I look among 12 crystals of space group Pmc2_1 for one with a volume per atom of 33.33 Å³, within 0.80 Å³. Each candidate is calculated separately with PET-OMat-S in UPET. For each candidate I already have the mean atomic mass, shown in the table below.

```
candidate,mean atomic mass (u)
Al2SbAs,63
In2SbAs,107
TiPtSi2,75
MnFeH2O4,22
Ga2SbAs,84
VPt2Si3,88
InAlSb2,96
TaSbO5,55
TiCoNi2Si2,47
In2AsP,84
AlGaSbN,58
BaTi2PbO6,54
```

In earlier results for crystals of space group Pmc2_1, the mean atomic mass and the volume per atom mostly rise together: a higher mean atomic mass usually means a larger volume per atom. I let this guide the search.

For TiPtSi2, the first candidate, I get a volume per atom of 15.39 Å³. Since the value is too low, I move to In2SbAs, whose mean atomic mass is higher at 107 u. The result is 33.04 Å³. This is the crystal I was looking for, so the search ends after two runs.